At which thickness of a film with (11-20) faces does the mean nearest-neighbour distance of TiWCN (P3m1) reach 2.0738 Å, within 0.0030 Å? Calculations with PBE in the unnamed code can answer this. Runs were possible at a fixed set of settings only. These were 4.4, 5.8, 7.3 and 8.7 Å.

At 5.8 Å, the calculation gives 2.0442 Å. This falls short of the target. A single run cannot show the trend, so we test 8.7 Å. It gives 2.0875 Å. The target lies between the results at 5.8 Å and 8.7 Å. So we try 7.3 Å, which lies in between. It gives 2.0743 Å. This is close enough to the target of 2.0738 Å. The search stops after three runs.